## Tuning the volume per atom of Ti3Al5 (Pmmm) by strain along [100] under uniaxial stress

Target: volume per atom of Ti3Al5 (Pmmm) equal to 16.007 Å³, within 0.006 Å³. The strain along [100] under uniaxial stress needed is found from SevenNet-l3i5 calculations in SevenNet. The available settings are limited to -2, -1, 0, +1 and +2 %.

Run 1, at 0 %: 16.033 Å³. Because stretching a crystal usually gives it more volume, and the value obtained so far is too high, the search was moved to -1 %. This run gave 16.005 Å³. This meets the target of 16.007 Å³ within the tolerance. No further runs were made. Interpolation between the runs puts the exact value of 16.007 Å³ at about -0.93 %.